The task is to find, among 17 crystals that contain silicon, one with a minimum direct gap within 0.20 eV of 1.18 eV. Each candidate requires a separate optB86b-vdW calculation in VASP 6.6.1. Before the calculations reported here, each structure was relaxed using PBE.

The mean atomic mass of each candidate, known beforehand, is given in the table.

| candidate | structure | mean atomic mass (u) |
|---|---|---|
| Ge2SiN4 | Cc | 32.8 |
| Si3SnO8 | P-4 | 27.6 |
| ZrHfSi2O8 | I-4m2 | 37.8 |
| Si3Ge3N8 | Cc | 29.6 |
| Si3CO8 | C2/m | 18.7 |
| Si5Ge3 | Pm | 44.8 |
| TiSiO4 | P2_1 | 23.3 |
| Si3GeO8 | P-4 | 23.7 |
| ScTaSi2O8 | I-4m2 | 34.2 |
| Hf2SiN4 | I-42d | 63.0 |
| Si2Ge | C2/m | 42.9 |
| Si9Ge3N16 | P1 | 24.8 |
| SnSiO4 | P2_1 | 35.1 |
| SiGe | zinc blende | 50.4 |
| SiO2 | P4_12_12 | 20.0 |
| SiGe | Pmma | 50.4 |
| TiSi3O8 | P-4 | 21.7 |

The choice is guided by earlier results for crystals that contain silicon, in which a higher mean atomic mass was mostly accompanied by a smaller minimum direct gap.

1. The first candidate is TiSiO4, with a minimum direct gap of 3.59 eV.
2. Too high. Next: Si2Ge, with a higher mean atomic mass (42.9 u). Result: 1.08 eV.

This crystal is the one sought, and the search ends after two runs.